Finding the biaxial strain in the (001) plane that gives Ni6Pd2SiGe7 (Pm) the right strain normal to the plane

To settle which biaxial strain in the (001) plane yields a strain normal to the plane of -1.1 % for Ni6Pd2SiGe7 (Pm), within 0.1 %, a series of PBEsol calculations was run in GPAW. Runs are available at -1, -0.5, +0.5 and +1 % and at no other settings.

The search begins at +0.5 %, where the result is -0.5 %. It is known that a crystal that is stretched in a plane usually gets thinner across it. Since the value found so far is too high, the search shifts accordingly to +1 %, where the result is -1.1 %. That falls inside the tolerance, which brings the search to a close.